We want the mean nearest-neighbour distance of ZrHfO4 (P-4m2) to be 2.108 Å, within 0.002 Å. The question is which biaxial strain in the (001) plane gives this. Calculations with PBE in SIESTA 5.4.2 answer it. The runs can be done at 0, +1, +2 and +3 %. No other settings are possible.

We start at 0 %. The result is 2.078 Å.
We have a value that is too low. It is known that stretching a crystal usually moves its atoms apart. This points to +1 % as the next setting. That run gives 2.088 Å.
A straight line through the last two runs reaches the target at about +3.0 %. The nearest setting available is +3 %. It gives 2.108 Å.
That is within the tolerance, and no further run is needed.